To find the biaxial strain in the (001) plane for which the band gap of SiGeO4 (C2) is 4.461 eV (within 0.004 eV), I ran a series of PBEsol calculations in GPAW. Only -1, -0.5, 0, +0.5 and +1 % can be used as settings.

Starting at 0 %, I obtain 4.453 eV. The result falls short of the target, but from one run I cannot tell whether to increase or decrease the setting. A second run at -0.5 % gives 4.463 eV. The value is within the tolerance, so the search was complete after two runs.